The runs below search 9 crystals of space group Amm2 for one whose transverse speed of sound is 3.9 km/s, allowing 0.1 km/s either way. Each run covers one candidate and uses PBEsol in the unnamed code.

Listed below is the volume per atom for each candidate, known from calculations carried out earlier.

| candidate | volume per atom (Å³) |
|---|---|
| Ta2Si3Ge | 14.77 |
| Ta5Nb3N8 | 10.44 |
| ZrTi3N2 | 12.95 |
| Ni2BC | 7.86 |
| La2SiGe | 25.35 |
| YBi3Se2O4 | 17.90 |
| Ta2VCN2 | 10.90 |
| Ti2Al5Ag | 15.64 |
| Al2In2SbP3 | 24.81 |

Within crystals of space group Amm2, previous results show an opposite trend between the two properties: as the volume per atom increases, the transverse speed of sound mostly decreases. The next candidate is chosen with this in mind. For the first candidate, Al2In2SbP3, the calculation gives 2.8 km/s. That is below the target. The next candidate therefore has a smaller volume per atom: YBi3Se2O4, at 17.90 Å³, which gives 2.1 km/s. Contrary to the rule of thumb, YBi3Se2O4 moved the result away from the target. The volume per atom alone does not decide the outcome, and the search goes on. To bring the result up, the search picks a crystal with a smaller volume per atom: Ta5Nb3N8 (10.44 Å³). It gives 4.2 km/s. By a linear estimate from the last two results, the target corresponds to a volume per atom near 11.51 Å³. The closest remaining candidate is Ta2VCN2 (10.90 Å³), which yields 3.9 km/s. This crystal meets the target of 3.9 km/s, which ends the search.